Finding a target ionisation energy among films that contain sulfur

Which of these 10 films that contain sulfur has an ionisation energy of 6.19 eV, to within 0.07 eV? We find out by calculating candidates one after another with LDA in GPAW 26.7.0. Structural relaxation was done separately and earlier, with PBE.

From earlier calculations, the candidates have the following values of band gap:

| candidate | crystal structure | film | band gap (eV) |
|---|---|---|---|
| WSBr(001) | F-43m | 15.1 Å | 0.5 |
| Li2SO4(001) | P2_1/c | 8.0 Å | 5.7 |
| KSbS2(001) | C2/c | 14.8 Å | 1.3 |
| ScInS3(010) | Cm | 5.7 Å | 1.1 |
| ZnS(10-10) | – | 10 Å, S at the surface | 2.0 |
| CdHg2S3(11-20) | P3m1 | 8.5 Å | 0.9 |
| Sr3Cd3Ge3Te8S4(100) | – | 13 Å, S at the surface | 0.7 |
| PbS(001) | rock salt | 12.0 Å | 1.2 |
| CdHgTeS(11-20) | – | 8 Å, Te at the surface | 0.7 |
| SiS2(110) | – | 10 Å, S at the surface | 2.4 |

Among films that contain sulfur, those with a larger band gap mostly have a higher ionisation energy as well, judging by earlier results. That shapes which candidate we try.

Our first run is on PbS(001), which gives 4.80 eV. The result is below target, so a larger band gap is called for. ZnS(10-10) has 2.0 eV and comes out at 6.23 eV. The search ends here after two runs: ZnS(10-10) gives 6.23 eV, within tolerance of the target of 6.19 eV.